Runs with HSE06@PBE in GPAW 26.7.0 are used to pin down the share of Cd replaced by Mg at which the band gap of Cd6Te3Se2S (Cm) equals 1.8 eV, to within 0.1 eV. Before these calculations, all structures were relaxed with PBE. We can run at 0, 16.7, 66.7, 83.3 and 100 % and at no other settings.

The first run, at 0 %, gives 1.0 eV. As the opening run used the end-most setting and the result was too low, the search can only go one way from here. 16.7 % gave 1.2 eV. The last two runs, joined by a straight line, point to roughly 67 %. Running at 66.7 %, the nearest available, gives 1.9 eV. This meets the target of 1.8 eV to within the tolerance, and the search ends.